The biaxial strain in the (10-10) plane at which La4Zr3O12 (R-3) reaches a given in-plane stress

At what biaxial strain in the (10-10) plane does the in-plane stress of La4Zr3O12 (R-3) come to 1.4 GPa, within 0.4 GPa? This is answered by calculations with PET-MAD-S 1.6, carried out in UPET 0.3.1. The settings covered by the runs are -1.6, -0.8, +0.8 and +1.6 %. No other settings can be checked with this data.

At -1.6 %, the first calculation gives -3.9 GPa. The value so far is too low. Since more stretching needs more tensile stress, the next run uses -0.8 %, which gives -1.9 GPa. Following a straight line through the two most recent runs, the target would be met at roughly +0.52 %. At +0.8 %, the nearest setting, the result is 1.7 GPa. That lies close enough to the target of 1.4 GPa, so no further runs are needed.

The table below lists all of the runs described above, in the order in which they were made.

```
strain (%)  in-plane stress (GPa)
-1.6                         -3.9
-0.8                         -1.9
0.8                           1.7
```